Matching a set minimum direct gap within a group of crystals of four elements

The task is to find a crystal among 11 crystals of four elements whose minimum direct gap is 1.4 eV. A deviation of 0.1 eV is allowed. We calculate one candidate after another with LDA in VASP 6.6.1. Structure relaxation was done separately, with PBE.

We already have the mean atomic mass of each candidate. The table shows these values.

| candidate | mean atomic mass (u) |
|---|---|
| ZrHfTi2O8 (I-4) | 41.12 |
| Sr3Ti2PbO9 (P4/mmm) | 47.32 |
| TaNbAg2O6 (R3) | 58.56 |
| Sr2TiPbO6 (P4/mmm) | 52.63 |
| Sr2ZrTiO6 (Amm2) | 41.03 |
| ZrSiN2O (Cm) | 32.66 |
| SrCaSn2O6 (P4/mmm) | 46.11 |
| Ta2NbBiO10 (Amm2) | 58.84 |
| KIn2AgSe4 (I-4) | 86.56 |
| Li2TaSbO6 (R-3) | 41.26 |
| Zn2CdSe2S (Cm) | 72.20 |

The choice is guided by earlier results for crystals of four elements. In those, the mean atomic mass and the minimum direct gap mostly move in opposite directions. A higher mean atomic mass therefore points to a smaller minimum direct gap.

ZrSiN2O is calculated first. Its minimum direct gap is 2.6 eV. Too high. We move to a higher mean atomic mass and choose Sr2TiPbO6 (52.63 u). The result is 0.8 eV. By a straight line through the last two results, we need a mean atomic mass of about 45.97 u. SrCaSn2O6 has 46.11 u, the nearest value left. Its result is 2.1 eV. The last two results give a linear estimate. The target should lie at a mean atomic mass of about 49.62 u. Among those left, Sr3Ti2PbO9 is closest at 47.32 u. It yields 1.4 eV. The result is close enough to the target. This crystal is the answer.